Target: a volume per atom of 10.915 Å³ for GaAl3N4 (P3m1), within 0.010 Å³. The strain along [0001] under uniaxial stress is varied, and each run is calculated with LAK in VASP 6.6.1. Only the settings -1.6, -0.8, 0, +0.8 and +1.6 % are accessible to the calculations.

We start at -1.6 % and obtain 10.688 Å³. Because stretching a crystal usually gives it more volume, a value that is too low points to the next setting, 0 %. It gives 10.798 Å³. The last two runs, joined by a straight line, point to about +1.70 %. The nearest setting, +1.6 %, gives 10.908 Å³. With the target of 10.915 Å³ met within tolerance, no further run is needed. The search took three runs.